# A search by ionisation energy among films that contain nitrogen

Among 8 films that contain nitrogen, we look for one that reaches an ionisation energy of 4.28 eV, within 0.07 eV, calculating each candidate with rev-vdW-DF2 in CP2K 2026.2. Before these calculations, the crystal structures were relaxed with r2SCAN.

The table below lists the band gap of every candidate, taken from earlier calculations.

<table>
<tr><th>candidate</th><th>crystal structure</th><th>film</th><th>band gap (eV)</th></tr>
<tr><td>AlBN2(11-20)</td><td>R3m</td><td>4.3 Å</td><td>1.124</td></tr>
<tr><td>Ga2In2AsN3(11-20)</td><td>R3m</td><td>7.1 Å</td><td>0.338</td></tr>
<tr><td>Sc3AlN4(11-20)</td><td>R-3m</td><td>7.8 Å</td><td>0.243</td></tr>
<tr><td>AlGa3PN3(010)</td><td>Cm</td><td>8.3 Å</td><td>1.186</td></tr>
<tr><td>Sn3N4(0001)</td><td>P6_3/m</td><td>3.4 Å</td><td>1.192</td></tr>
<tr><td>ScAl5N6(010)</td><td>C2/m</td><td>13.2 Å</td><td>0.989</td></tr>
<tr><td>GaAlN2(010)</td><td>Cm</td><td>6.3 Å</td><td>2.277</td></tr>
<tr><td>MgSiN2(010)</td><td>Pna2_1</td><td>9.7 Å</td><td>2.880</td></tr>
</table>

Earlier results for films that contain nitrogen guide the search. In these crystals, the ionisation energy is mostly higher when the band gap is larger. Starting with AlGa3PN3(010), we find an ionisation energy of 5.25 eV. Too high, so we pick a crystal with a smaller band gap, namely Sc3AlN4(11-20) at 0.243 eV. It yields 3.59 eV. From a straight line through the last two results, the target corresponds to a band gap of about 0.635 eV. Of the crystals left, Ga2In2AsN3(11-20) (0.338 eV) fits best and returns 5.11 eV. The results collected so far and the rule behind the search point to a band gap between 0.243 eV and 0.338 eV. The untried candidates do not reach into this window, so the search closes without a find. Of the crystals computed, Sc3AlN4(11-20) comes closest, with 3.59 eV.